**Finding the thickness of a film with (110) faces that gives LiCl (rock salt) a chosen electron affinity**

Target: an electron affinity of 1.084 eV for LiCl (rock salt), within 0.006 eV. The setting to vary is the thickness of a film with (110) faces. All runs use r2SCAN in the unnamed plane-wave code. The search is limited to 3.6, 8.9, 14.3 and 19.7 Å. Runs cannot be made at any other setting.

At 14.3 Å, the first calculation gives 1.101 eV. The value is above the target. One run does not show which way to go. So a second run is made at 3.6 Å, giving 1.349 eV. Wrong direction. The next run goes to the other side, at 19.7 Å. It gives 1.086 eV. The result meets the target of 1.084 eV within the tolerance. The search stops after three runs.